Here is the search for an electronic permittivity of 2.57, within 0.20, among 9 crystals that contain scandium. Each candidate was calculated in turn with PBE in VASP. The table below collects the band gap of the candidates from earlier calculations.

\begin{tabular}{lr}
\hline
candidate & band gap (eV) \\
\hline
ScP (zinc blende) & 1.620 \\
LaScAl2O6 (R32) & 3.721 \\
Sc2SnPbO6 (R-3) & 3.037 \\
ScBiSO2 (I4mm) & 1.690 \\
Sc2Ti2O7 (Fd-3m) & 2.322 \\
NaLiSc2F8 (P2/m) & 5.960 \\
ScTaO4 (P2/c) & 4.049 \\
ScBO3 (R-3c) & 4.135 \\
Cs2KScH6 (Fm-3m) & 2.844 \\
\hline
\end{tabular}

Among crystals that contain scandium, a larger band gap has mostly gone with a lower electronic permittivity in earlier results. That steered which candidate I picked next. LaScAl2O6 came first and gave 4.69. To bring the value down, I chose ScBO3, with a larger band gap of 4.135 eV, and it gave 3.91. That is too high, so the next candidate needed a larger band gap: NaLiSc2F8, with 5.960 eV. It gave 2.43. Since this is within the tolerance, this crystal is the answer, found after three runs.